Finding the biaxial strain in the (11-20) plane that gives InFe2Rh3 (P-3m1) the wanted mean nearest-neighbour distance

The question here is at which biaxial strain in the (11-20) plane the mean nearest-neighbour distance of InFe2Rh3 (P-3m1) reaches 2.609 Å, within 0.001 Å. Calculations with PET-OMat-S in UPET are used to answer it. The available settings are limited to -1, -0.5, 0, +0.5 and +1 %, and no runs are possible between or beyond them.

We start at 0 %, which gives 2.604 Å. With the result too low, the choice of the next setting follows from the fact that stretching a crystal usually moves its atoms apart. Running +1 % gives 2.613 Å.

The straight line through the last two points crosses the target at about +0.56 %. Running at +0.5 %, the closest available setting, gives 2.609 Å. The value falls within the tolerance of the target, which completes the search in three runs.